# Screening crystals that contain ruthenium by volume per atom

Among 14 crystals that contain ruthenium, we search for a volume per atom of 12.19 Å³, with a tolerance of 0.10 Å³. The volume per atom is calculated for one candidate after another, with LDA in SIESTA. Below is the known mean atomic mass for each candidate.

| candidate | structure | mean atomic mass (u) |
|---|---|---|
| Al3Rh2Ru | P4/mmm | 64.64 |
| TiRuBi2O6 | R3 | 66.29 |
| CoRuMo4 | R-3m | 90.63 |
| Al3RhRu2 | Pmmm | 64.33 |
| TaCo2Ru | P4/mmm | 99.97 |
| IrRu | WC type | 146.64 |
| RhRu3 | Pmm2 | 101.53 |
| RuW | P4/mmm | 142.45 |
| HfIrRu2O8 | C2/m | 58.40 |
| NiCuRu | P3m1 | 74.44 |
| Ba2TiRuO6 | Pmm2 | 51.96 |
| LiGa2Ru | Heusler | 61.86 |
| CuAgRu | P3m1 | 90.83 |
| NiPt2RuSi4 | Pm | 82.78 |

Earlier results for crystals that contain ruthenium show a trend. Those with a higher mean atomic mass mostly have a larger volume per atom. I used this to choose the next candidate.

Our first candidate is Al3RhRu2, with a calculated volume per atom of 12.92 Å³.

The value is too high, so the next crystal needs a lower mean atomic mass. We try Ba2TiRuO6 (51.96 u) and get 12.25 Å³.

It meets the target within the tolerance. The search needed two runs to find this crystal.